Solution: choosing the biaxial strain in the (0001) plane that gives Nb3SnPb2O9 (P-3m1) its wanted density

Sought is the biaxial strain in the (0001) plane that brings the density of Nb3SnPb2O9 (P-3m1) to 7.90 g/cm³, to within 0.01 g/cm³, as calculated with r2SCAN in the unnamed code. At settings other than -1.6, -0.8, 0, +0.8 and +1.6 %, no runs are possible.

Run one is made at -0.8 % and gives 7.96 g/cm³.

So far the result is too high, and stretching a crystal usually lowers its density. This points to 0 % as the next setting. It gives 7.94 g/cm³.

Next comes +1.6 %, the available setting nearest to +1.60 %, where a straight line through the last two runs reaches the target. It gives 7.89 g/cm³.

The search therefore ends here, after three runs, with a result close enough to 7.90 g/cm³.